## Identifying a crystal with a given lattice parameter a among crystals of space group I-4 that contain sulfur

Which of 9 crystals of space group I-4 that contain sulfur has a lattice parameter a of 5.486 Å (tolerance 0.010 Å)? Candidates are evaluated sequentially with PET-OMat-S in UPET.

For guidance, the already known mean atomic mass of the candidates is tabulated below.

| candidate | mean atomic mass (u) |
|---|---|
| AlGaAg2S4 | 55.1 |
| Cu2ZnSnS4 | 54.9 |
| AlGaAu2S4 | 77.4 |
| AlGaCu2S4 | 44.0 |
| Al2HgS4 | 54.7 |
| MnGa2S4 | 46.1 |
| Ga2CdS4 | 54.3 |
| LiIn2AgS4 | 59.1 |
| MgCu2SnS4 | 49.8 |

Among crystals of space group I-4 that contain sulfur, previous calculations indicate that those with a higher mean atomic mass mostly have a larger lattice parameter a, which is used to select the next candidate.

Initial candidate: AlGaCu2S4, with 5.353 Å. The last value lies below the target. Moving to a higher mean atomic mass, Ga2CdS4 (54.3 u) is calculated, and 5.652 Å is obtained. A linear estimate in mean atomic mass gives about 48.6 u. The best match left is MgCu2SnS4 (49.8 u), with 5.508 Å. From a linear fit to the last two results, the target corresponds to a mean atomic mass near 49.1 u. MnGa2S4, at 46.1 u, is calculated next: 5.488 Å. With this result, the crystal matching the target of 5.486 Å is found.